Which strain along [11-20] under uniaxial stress gives TiN (P6_3/mmc) the right density

At which strain along [11-20] under uniaxial stress does TiN (P6_3/mmc) reach a density of 5.338 g/cm³, within 0.008 g/cm³? We answer that by running MEAM calculations in LAMMPS 22 Jul 2025. Keep in mind that the choices are -2, -1, 0, +1 and +2 %. We can't do a run at any other setting.

At +2 %, the result is 5.226 g/cm³. So far the result is too low. The physics helps here: stretching a crystal usually lowers its density. Following that, we pick 0 %, which comes out at 5.303 g/cm³. The linear estimate from the last two runs puts the target at about −0.9 %. At −1 %, the nearest option, we get 5.343 g/cm³. That's within the tolerance of the target, so we can stop here.